Screening crystals of space group Pm-3m by longitudinal speed of sound

Question: which of the 16 crystals of space group Pm-3m reaches a longitudinal speed of sound of 3.7 km/s, within 0.1 km/s? It is answered by calculating one candidate at a time with PBEsol in GPAW. For each candidate, earlier calculations provide the volume per atom:

<table>
<tr><th>candidate</th><th>volume per atom (Å³)</th></tr>
<tr><td>Ca3PCl3</td><td>25.4</td></tr>
<tr><td>Sc3InC</td><td>18.2</td></tr>
<tr><td>Sn3PbS4</td><td>24.0</td></tr>
<tr><td>Ba3SnO</td><td>31.8</td></tr>
<tr><td>Ti3InC</td><td>14.8</td></tr>
<tr><td>Ba3PbO</td><td>32.1</td></tr>
<tr><td>Cd3PbTe4</td><td>28.3</td></tr>
<tr><td>Ti3TaC4</td><td>10.2</td></tr>
<tr><td>Sr4SeS3</td><td>27.5</td></tr>
<tr><td>Na3LiH4</td><td>12.4</td></tr>
<tr><td>Ca3PbO</td><td>22.2</td></tr>
<tr><td>Sr3PbO</td><td>26.9</td></tr>
<tr><td>InFe3C</td><td>11.2</td></tr>
<tr><td>KNa3H4</td><td>16.0</td></tr>
<tr><td>SnPb3S4</td><td>25.2</td></tr>
<tr><td>Lu3TiH8</td><td>9.3</td></tr>
</table>

To choose the next candidate, use the trend seen earlier for crystals of space group Pm-3m: those with a larger volume per atom mostly have a lower longitudinal speed of sound.

First comes Lu3TiH8. Its longitudinal speed of sound is 4.8 km/s.

Above the target: a larger volume per atom is needed, and Ti3InC, at 14.8 Å³, gives 7.0 km/s.

With Ti3InC, the result moved away from the target, which the rule of thumb did not predict. Volume per atom is not everything, and the search continues. To bring the value down, Ba3SnO is taken next, since its volume per atom is larger (31.8 Å³). The result is 3.7 km/s.

Since this result meets the target within the tolerance, this crystal is the answer.